The search covers 9 crystals that contain cadmium. The goal is a minimum direct gap of 2.5 eV, within 0.1 eV. One by one, candidates get an LDA calculation in CP2K.

Earlier calculations give the formation energy of each candidate. The table lists them.

| candidate | formation energy (eV/atom) |
|---|---|
| Na2CdCl2F2 (P4/mmm) | -1.990 |
| Rb2CdCl2F2 (P4/mmm) | -2.222 |
| ZnCdTe2 (P-4m2) | -0.387 |
| Cd3SnBr8 (P-6m2) | -0.992 |
| CdHgSnSe3 (P3m1) | -0.232 |
| Al2CdS4 (spinel) | -1.135 |
| Cd3HgS4 (P-4m2) | -0.568 |
| CaZn6CdS8 (P-42m) | -0.995 |
| CdSnO3 (C2/m) | -1.499 |

Among crystals that contain cadmium, a higher formation energy mostly goes with a smaller minimum direct gap, according to earlier results. The search uses this to pick the next candidate.

For CdHgSnSe3, the first candidate, the minimum direct gap is 0.6 eV. That is too low. So the next crystal should have a lower formation energy. We pick Al2CdS4, with -1.135 eV/atom. It gives 2.5 eV. Al2CdS4 hits the mark at 2.5 eV. It took two runs to get there.